The aim is to find the biaxial strain in the (010) plane at which TaNbCN (Pmm2) has a density of 10.599 g/cm³ (tolerance 0.030 g/cm³). Calculations were run with PET-OMat-S in UPET 0.3.1. The available settings are limited to -1.2, 0, +1.2 and +2.4 %.

At 0 %, the starting point, the result is 10.989 g/cm³. The current value is too high, and stretching a crystal usually lowers its density. The search therefore continued with +1.2 %, which produced 10.803 g/cm³. From a linear estimate the target should lie at roughly +2.5 %. The run is made at +2.4 %, the closest available setting, and returns 10.617 g/cm³. The value is accepted, being within the tolerance, and the search ends.